Calculations with PBE in GPAW determine at which pressure the volume per atom of Al3GaSb4 (P-43m) reaches 27.2 Å³, to within 0.1 Å³. Calculations are available only at 0, 1.5, 3 and 6 GPa.

At 0 GPa, the first run yields 30.0 Å³.
So far the result is too high. Because pressure lowers the volume per atom, the search moves to 1.5 GPa. The result there is 29.2 Å³.
The linear estimate from the last two runs is about 5.2 GPa. The closest setting available is 6 GPa, which gives 27.2 Å³.
The result lies close enough to 27.2 Å³, within the tolerance, and the search is complete.